To find a crystal among 9 crystals that contain germanium with a minimum direct gap of 4.816 eV, within 0.200 eV, the candidates were calculated one by one with GLLB-SC, using GPAW 26.7.0. Before these calculations, the structures had been relaxed using r2SCAN. For all candidates, the mean atomic mass had already been established. It is listed below.

| candidate | mean atomic mass (u) |
|---|---|
| MgGeAs2 (I-42d) | 61.7 |
| GeO2 (P1) | 34.9 |
| SiGe5 (I-4m2) | 65.2 |
| HfSi4GeN8 (Pm) | 34.0 |
| Ge3Sn3N8 (R-3m) | 49.0 |
| SiGe7 (P-4m2) | 67.1 |
| Ge2N2O (Cmc2_1) | 37.9 |
| BaGe6N8 (Imm2) | 45.7 |
| Si3Ge4Sn (Pmm2) | 61.7 |

In selecting candidates, I relied on the trend found earlier for crystals that contain germanium: those with a higher mean atomic mass mostly showed a smaller minimum direct gap.

For the first candidate, Si3Ge4Sn, the calculation gave a minimum direct gap of 0.598 eV. As the result lay below the target, Ge2N2O was taken next for its lower mean atomic mass of 37.9 u, and it gave 4.904 eV. With this result the crystal being looked for had been found, after two runs.